Searching crystals that contain strontium for a chosen elastic constant C13

Which of 13 crystals that contain strontium has an elastic constant C13 of 23 GPa, within 4 GPa? We calculate the elastic constant C13 of one candidate at a time with MACE-MPA-0 in MACE 0.3.16. From earlier calculations, the formation energy of each candidate is known. The values are as follows.

| candidate | structure | formation energy (eV/atom) |
|---|---|---|
| SrPbO2 | P4/mmm | -1.988 |
| Sr3HfRuO7 | I4mm | -2.746 |
| SrCd2Sb2 | P-3m1 | -0.521 |
| SrTiO2 | R3m | -2.437 |
| Ba2SrNb3O9 | P-3m1 | -2.911 |
| Sr2ScTaO6 | P4/mmm | -3.296 |
| SrPbSe2 | R-3m | -1.310 |
| SrCuO2 | P4/mmm | -1.854 |
| SrGeN2 | P4/nmm | -0.423 |
| Sr4Sb2O | I4/mmm | -1.621 |
| SrTiRu2Si2 | P4mm | -0.486 |
| Sr2NbGaO6 | P4/mmm | -2.773 |
| SrTi2SnO6 | P4/mmm | -2.823 |

The search draws on a trend in earlier results for crystals that contain strontium. Those with a higher formation energy mostly show a lower elastic constant C13. For SrPbSe2, the first candidate, the calculation returns 29 GPa. Too high. We turn to SrCd2Sb2, whose formation energy is higher at -0.521 eV/atom, and obtain 25 GPa. The result meets the target of 23 GPa, so this crystal is the answer.